### Finding the biaxial strain in the (0001) plane that gives Si4SnC5 (R3m) the wanted mean nearest-neighbour distance

The goal is a mean nearest-neighbour distance of 1.8784 Å for Si4SnC5 (R3m), within 0.0009 Å. We change the biaxial strain in the (0001) plane and calculate the mean nearest-neighbour distance with LDA, using CP2K. You can run the calculation at -1.5, 0, +1.5 and +3 %, but at no other setting.

At 0 %, the first run gives 1.8847 Å. The current value is too high. Because stretching a crystal usually moves its atoms apart, the next setting is -1.5 %. This run gives 1.8780 Å. This is close enough to 1.8784 Å. We stop after two runs.